Using VASP with SCAN, candidates among 15 crystals that contain nitrogen are calculated one by one until one has a band gap of 4.7 eV, within 0.2 eV. All calculations start from structures relaxed with PBE.

For each candidate the table gives the mean atomic mass, which is known beforehand.

| candidate | mean atomic mass (u) |
|---|---|
| LiZnN (P4_2/mmc) | 28.8 |
| Zr2N2O (I4/mmm) | 45.3 |
| Sc2AlGa2N5 (I4mm) | 32.6 |
| AlIn5As2N4 (Cm) | 67.2 |
| Sc2GaIn3N6 (P4mm) | 49.0 |
| MgGeN2 (P3m1) | 31.2 |
| ScGaN2 (R-3m) | 35.7 |
| Sc4AlN5 (R-3m) | 27.7 |
| Al3BN4 (Cm) | 18.5 |
| Li2NCl (P-6m2) | 15.8 |
| MgSiN2 (R-3m) | 20.1 |
| HfN (rock salt) | 96.2 |
| Si2CN4 (Aea2) | 17.7 |
| V2GaN (P6_3/mmc) | 46.4 |
| TiTa2CN2 (Cm) | 75.0 |

Earlier results for crystals that contain nitrogen show that those with a higher mean atomic mass mostly have a smaller band gap. This guides the choice. The first calculation, for MgGeN2, gives 0.3 eV. The result is below target. Next comes Si2CN4, whose mean atomic mass is lower at 17.7 u, and it gives 4.9 eV. Match found. The search ends with this crystal.